## Volume per atom of PbTiO3 (P4mm) as a function of biaxial strain in the (100) plane

The volume per atom of PbTiO3 (P4mm) was to be brought to 12.507 Å³, within 0.030 Å³, by choice of the biaxial strain in the (100) plane. The runs used WC in SIESTA. The set of settings was fixed in advance at 0, +1.2, +2.4 and +3.6 %, so runs could be made at these values only.

At 0 %, the first run gave 12.305 Å³. The value so far was too low. Since stretching a crystal usually gives it more volume, the next run used +1.2 %, which gave 12.497 Å³. This was close enough to 12.507 Å³, and the search was closed after two runs.